**Matching a required density within crystals of space group P6_3/mmc**

Candidates are taken from 10 crystals of space group P6_3/mmc and calculated one by one with VASP 6.6.1 at the RPBE level, until one has a density within 0.50 g/cm³ of 10.92 g/cm³.

Each candidate is listed with its known mean atomic mass.

| candidate | mean atomic mass (u) |
|---|---|
| Bi | 209 |
| Zn | 65 |
| P | 31 |
| Cs | 133 |
| Sc | 45 |
| Nb | 93 |
| Sb | 122 |
| Ru | 101 |
| Os | 190 |
| Ta | 181 |

The choice of the next candidate follows a trend seen in earlier results for crystals of space group P6_3/mmc: a higher mean atomic mass mostly comes with a higher density.

For Cs, the first candidate, the calculation gives 1.68 g/cm³. Since the value is below the target, Bi is chosen for its higher mean atomic mass (209 u). Result: 10.65 g/cm³. This crystal is the one that was looked for.